Finding a chosen bulk modulus among crystals that contain antimony

Question: which of 16 crystals that contain antimony has a bulk modulus of 61.87 GPa, within 1.00 GPa? The bulk modulus is calculated for one candidate at a time, with PET-OMat-S in UPET.

Each candidate already has a calculated volume per atom. These are:

```
candidate       structure  volume per atom (Å³)
Ga2InSb3             Imm2                 32.06
Al3Ga3Bi2SbAs3         Cm                 27.72
Pt4Bi7Sb               R3                 26.20
Al3Ga3Sb4As2           Pm                 27.97
AlGa2SbP2           I-4m2                 23.65
Al2In3Sb3As2         Imm2                 31.09
Al2Ga2Sb2AsP           Pm                 26.09
Al2Ga3Sb2As2P          Cm                 25.46
AlGa2InSb4           Pmm2                 31.63
Cs4Sb3P3               Cm                 45.35
Ba2Mg4PbSb3         P-4m2                 31.01
In4SbP3              P3m1                 28.78
Y3Sc3FeSb2           Amm2                 24.54
AlIn4SbAs5P            Cm                 28.79
In3SbAs2             Imm2                 31.84
Ga4InSb4As            R3m                 30.09
```

Among crystals that contain antimony, a larger volume per atom mostly goes with a lower bulk modulus, according to earlier results. The choice follows this.

1. First candidate: Ba2Mg4PbSb3, with a bulk modulus of 34.67 GPa.
2. The result is below target. Next comes AlGa2SbP2, whose volume per atom is smaller at 23.65 Å³, and it gives 64.19 GPa.
3. A straight line through the last two results puts the target at a volume per atom of about 24.23 Å³. Nearest among those left is Y3Sc3FeSb2 (24.54 Å³), which gives 62.03 GPa.

This crystal fits the target, and the search ends after three runs.